### Selecting among crystals of space group P3m1 by their mean nearest-neighbour distances

This search targets a mean nearest-neighbour distance of 2.585 Å (within 0.030 Å) among 11 crystals of space group P3m1. I calculate candidates one by one with PET-OMat-S in UPET 0.3.1.

I use the known mean atomic mass of the candidates, given below, to guide the search.

| candidate | mean atomic mass (u) |
|---|---|
| GaB2AsN2 | 32.38 |
| AlCuAg | 66.13 |
| Co5Ag6Ir | 94.51 |
| Zn5HgTeSe5 | 87.50 |
| WSi2C3 | 46.01 |
| Ga6PN5 | 43.28 |
| SiGe7Pb4 | 113.77 |
| TiNbVN3 | 38.96 |
| CuAgAuSn | 121.77 |
| GaInAs2 | 83.60 |
| EuSnN2 | 74.67 |

Earlier results for crystals of space group P3m1 show that those with a higher mean atomic mass mostly have a larger mean nearest-neighbour distance. I use this trend to guide the choice of the next candidate.

A first calculation for GaB2AsN2 yields 1.788 Å.

The result falls short of the target. I therefore choose SiGe7Pb4, whose mean atomic mass is higher at 113.77 u, and obtain 2.586 Å.

The value agrees with 2.585 Å within the tolerance, so this crystal is the answer to the search.